**The mean nearest-neighbour distance across crystals that contain chromium and the choice of a candidate**

Which of 15 crystals that contain chromium has a mean nearest-neighbour distance of 2.1516 Å, to within 0.0300 Å? To answer this, the mean nearest-neighbour distance is calculated candidate by candidate with MACE-MPA-0, using MACE 0.3.16.

To guide the search, we use the mean atomic mass, which is known for each candidate and is shown below.

```
candidate   structure  mean atomic mass (u)
CrMoCN             Cm                    43
Cr4FeRu3N2     I4/mmm                    60
CrNi6Mo          Pmm2                    63
Nb2CrFe        P4/mmm                    73
NbCrN2           P3m1                    43
Hf2CrN3          C2/c                    75
CrHO2            Pnma                    21
Ti2CrN3         P-3m1                    32
Cr3SnN          Pm-3m                    58
CrAu4            I4/m                   168
ZrNbCrN3         Imm2                    46
Ti2CrN3          C2/c                    32
CrAuS2          P-3m1                    78
NbCrO4         I4_1md                    35
Ti2Cr6CN3          C2                    38
```

Among crystals that contain chromium, a higher mean atomic mass has in earlier results mostly gone together with a larger mean nearest-neighbour distance. The search uses this to decide which candidate to try.

1. As the first candidate we take CrAu4. Its mean nearest-neighbour distance comes out at 2.8787 Å.
2. To bring the value down toward the target, a crystal with a lower mean atomic mass is chosen next: Hf2CrN3, at 75 u, which gives 2.1485 Å.

This lies within the tolerance around the target of 2.1516 Å, so this crystal is the one sought, found after two runs.